Search over biaxial strain in the (0001) plane for a target mean nearest-neighbour distance in W2Mo2Se7S (P3m1)

The aim is to find the biaxial strain in the (0001) plane that brings the mean nearest-neighbour distance of W2Mo2Se7S (P3m1) to 2.508 Å, within 0.001 Å. We answer this with PBE+D3(BJ) in VASP. The available settings are limited to -1.5, -1, -0.5 and 0 %.

We start at 0 % and obtain 2.511 Å.

So far the result is too high. From physics, stretching a crystal usually moves its atoms apart. This points to -0.5 %, and the run gives 2.508 Å. The search therefore ends after two runs, since the result falls within the tolerance.